Question: at which biaxial strain in the (001) plane does the strain normal to the plane of NaSr2LaTi4O12 (P-42m) reach -0.506 %, within 0.100 %? I answer it with PET-OMat-S calculations in UPET 0.3.1. My calculations are restricted to -1.6, -0.8, +0.8 and +1.6 %, so the answer has to come from those runs.

I start at -1.6 %, which gives 1.215 %. The last result is too high, and a crystal that is stretched in a plane usually gets thinner across it. I therefore chose +0.8 % as the next setting. Result: -0.555 %. That is inside the tolerance, and I need no further runs. Interpolating between runs places exactly -0.506 % near +0.734 %.